The search described below seeks the strain along [110] under uniaxial stress at which ZnO (zinc blende) has a volume per atom of 11.70 Å³, within 0.01 Å³, with every run done with PET-MAD-S 1.6 in UPET 0.3.1. Runs are available at -2.4, -1.2, 0, +1.2 and +2.4 % and at no other settings, which means the setting in question can only be one of these.

The initial run is made at 0 % and gives 11.79 Å³. It is known that stretching a crystal usually gives it more volume. With the current value too high, this pointed the search toward -2.4 %, and the run there gave 11.70 Å³. The result is within the tolerance of the target, which concludes the search.